The question is at what share of Se replaced by S the band gap of BiSbTe2Se (single layer) equals 0.759 eV, give or take 0.006 eV. Each run is an LDA calculation in Quantum ESPRESSO. The choice is limited to 0, 33.3, 66.7 and 100 %. Settings in between can't be run.

A first run at 0 % comes out at 0.747 eV. Too low on the first run, at the edge of the range. Only one direction is left to search. With 66.7 %, the result is 0.806 eV. The target lies between the results at 0 % and 66.7 %, so the next run is at 33.3 %. It gives 0.776 eV. No available setting hits 0.759 eV. It lies between the results of the neighbouring settings 0 % and 33.3 %, and both miss the tolerance. Closest is 0 % at 0.747 eV. By linear interpolation, the target would be reached at about 14 %.